The strain along [001] under uniaxial stress at which the volume per atom of SiO2 (C222_1) equals 16.07 Å³, to within 0.03 Å³, is found by calculations in MACE with MACE-MPA-0. The calculations are restricted to the settings -2, -1, 0, +1 and +2 %.

At 0 %, the first run yields 15.80 Å³.

The last result is too low, and stretching a crystal usually gives it more volume. Accordingly, +1 % is tried next. It yields 15.94 Å³.

A line through the last two points meets the target at about +1.9 %. The run at +2 %, the nearest setting, yields 16.07 Å³.

The deviation from the target 16.07 Å³ is within the tolerance. The search ends here.